Finding the pressure that gives CdTe (zinc blende) the wanted minimum direct gap

This section looks for the pressure that brings the minimum direct gap of CdTe (zinc blende) to 2.032 eV within 0.020 eV. Each run is an HSE06 calculation in VASP. We did not relax the structures with the same method. They had already been relaxed with PBEsol. Runs can only be done at the following settings: 0, 2, 4 and 8 GPa.

Starting at 0 GPa, we obtain 1.589 eV.
The first run used the setting at one end of the range, and its result was too low. That leaves only the settings on one side, so the next run uses 4 GPa, which gives 1.847 eV.
The linear estimate from the last two runs is about 6.9 GPa. At 8 GPa, the nearest available setting, we get 2.036 eV.
This is within the tolerance of the target, so the search stops here.